Biaxial strain in the (0001) plane as a control on the strain normal to the plane of Na2PdC2 (P-3m1)

The question here concerns Na2PdC2 (P-3m1): for what biaxial strain in the (0001) plane is its strain normal to the plane equal to 0.067 %, within 0.020 %? I address it with PBEsol, as implemented in CP2K 2026.2. The available data are limited to the settings -2, -1, +1 and +2 %.

The run at -2 %, with which I began, gives 0.169 %. The search has so far produced a value that is too high. As a crystal that is stretched in a plane usually gets thinner across it, the setting to try next is +1 %. Its result is -0.110 %. From the last two runs, a linear estimate puts the target at roughly -0.9 %. At -1 %, the nearest available setting, the result is 0.063 %. The result falls within the tolerance, and three runs were enough to reach it.